The question addressed here is at which pressure the Fermi velocity of Fe2GeP (P-6m2) reaches 2.19 ×10⁵ m/s, within 0.01 ×10⁵ m/s, and it is answered by vdW-DF-C09 calculations in SIESTA 5.4.2. Calculations are available only at 0, 2.5, 5, 7.5 and 10 GPa, so the answer can be given only in terms of these settings.

At 0 GPa, the initial run produces 2.10 ×10⁵ m/s. With the first run at one end of the range producing a value that was too low, only settings lying on one side were left to examine. Of these, 5 GPa came next, and the result was 2.19 ×10⁵ m/s. This falls within the tolerance around the target of 2.19 ×10⁵ m/s, so the search closes after two runs.